Goal for LuMn4Al8 (I4/mmm): find the pressure at which its mean nearest-neighbour distance reaches 2.5290 Å, within 0.0020 Å. We calculate this with PBEsol in VASP. The available settings are limited to 0, 2, 4 and 8 GPa, and the answer must be sought among these.

The first run, at 0 GPa, gives 2.5494 Å. With the value too high and knowing that pressure usually brings the atoms closer together, we step over to 4 GPa. That run gives 2.5282 Å. That matches 2.5290 Å within the tolerance. Search finished.